Among 10 crystals of three elements, one with a Young's modulus of 205 GPa is sought, within 7 GPa. The Young's modulus comes from MACE-MPA-0+D3(BJ) runs in MACE, one candidate after the other. Each candidate's formation energy is already known from earlier calculations, as listed below.

| candidate | structure | formation energy (eV/atom) |
|---|---|---|
| ScAlN2 | Pmn2_1 | -1.635 |
| Lu2Si2O7 | P2_1/m | -3.493 |
| Mg4ZnO5 | C2/m | -2.677 |
| TlSbO2 | P4mm | -1.198 |
| AlIn3O6 | R3 | -2.123 |
| NbAlO4 | Pnc2 | -2.916 |
| Sb4Te3Se3 | P-1 | -0.205 |
| WMoS4 | P-6m2 | -0.972 |
| AlGaSe3 | C2/m | -0.684 |
| Cd3S3O10 | P2_1 | -1.491 |

Among crystals of three elements, a higher formation energy has mostly gone with a lower Young's modulus in earlier results. The choice follows this trend.

1. Starting with ScAlN2 gives 186 GPa.
2. Below the target. AlIn3O6 has a lower formation energy, -2.123 eV/atom, and gives 205 GPa.

A match. Search finished after two runs.